# How the biaxial strain in the (001) plane sets the density of W3SeS5 (Cm)

The aim here is to find the biaxial strain in the (001) plane at which W3SeS5 (Cm) has a density of 7.95 g/cm³, give or take 0.02 g/cm³, using calculations with PBE+D3(BJ) in the unnamed plane-wave code. Any answer has to come from a short list, since runs are available at 0, +1, +2 and +3 % and nowhere in between.

The first run, at +1 %, gives 8.06 g/cm³. Because stretching a crystal usually lowers its density, a value that is too high points towards +3 %. Running that setting yields 7.83 g/cm³. If the last two results are joined by a straight line, the target lies at about +2.0 %. The nearest setting available, +2 %, gives 7.94 g/cm³. The result is within the tolerance, so the search finishes after three runs.